Tuning the effective electron mass of TaNbO5 (P2/m) by biaxial strain in the (001) plane

At which biaxial strain in the (001) plane does the effective electron mass of TaNbO5 (P2/m) come to 1.37 mₑ, within 0.01 mₑ? We answer this with PBE calculations in VASP. Runs are available at 0, +0.75, +1.5 and +2.25 % and at no other setting.

The search begins at 0 %, which gives 1.43 mₑ. The opening run at the edge of the range returns a value above the target. That leaves settings on one side only, and +1.5 % comes next, with a result of 1.30 mₑ. Drawing a straight line through the last two results places the target near +0.69 %. We take +0.75 %, the nearest setting we can use, and obtain 1.37 mₑ. This falls inside the tolerance, and no further run is needed.

The table below lists every run described above, in the order we carry them out.

| strain (%) | electron mass (mₑ) |
|---|---|
| 0 | 1.43 |
| 1.5 | 1.30 |
| 0.75 | 1.37 |